In this section I try to find which of 12 crystals that contain phosphorus has a volume per atom of 19.1 Å³ to within 0.6 Å³, calculating the volume per atom of one candidate after another with PBEsol in VASP 6.6.1.

The following table gives the mean atomic mass of each candidate, which was known before the search.

```json
[
  {"candidate": "Al3In3P4N2", "structure": "P3m1", "mean atomic mass (u)": 48.1},
  {"candidate": "NaP", "structure": "P4/mmm", "mean atomic mass (u)": 27.0},
  {"candidate": "AlGa5P3N3", "structure": "Cm", "mean atomic mass (u)": 42.5},
  {"candidate": "Ga6PN5", "structure": "P3m1", "mean atomic mass (u)": 43.3},
  {"candidate": "Pb3SbP", "structure": "Pmm2", "mean atomic mass (u)": 154.9},
  {"candidate": "Zn3Al3AsP2S3", "structure": "Cm", "mean atomic mass (u)": 42.5},
  {"candidate": "ZnSiP2", "structure": "P-4m2", "mean atomic mass (u)": 38.9},
  {"candidate": "NaP3H2O9", "structure": "P-1", "mean atomic mass (u)": 17.5},
  {"candidate": "Ga3InP4", "structure": "P-4m2", "mean atomic mass (u)": 56.0},
  {"candidate": "SrSnPCl", "structure": "R3m", "mean atomic mass (u)": 68.2},
  {"candidate": "ZnAlPS", "structure": "R3m", "mean atomic mass (u)": 38.8},
  {"candidate": "Al3AsP2", "structure": "P3m1", "mean atomic mass (u)": 36.3}
]
```

For crystals that contain phosphorus, earlier results indicate that a higher mean atomic mass usually goes together with a larger volume per atom. This helped in deciding which candidate to try. The first candidate is SrSnPCl, whose volume per atom comes out as 28.8 Å³. The value is above the target, so the search moves to a candidate with a lower mean atomic mass. This is NaP3H2O9, whose mean atomic mass is 17.5 u, and it gives 10.2 Å³. The value is below the target, so the search moves to a candidate with a higher mean atomic mass. This is Ga3InP4, whose mean atomic mass is 56.0 u, and it gives 21.3 Å³. A straight line through the last two results puts the target at a mean atomic mass of about 48.4 u. Of the remaining candidates, Al3In3P4N2 comes closest with 48.1 u, and it gives 19.3 Å³. As this falls within the allowed deviation from 19.1 Å³, this crystal is the one that was sought, and the search stopped here.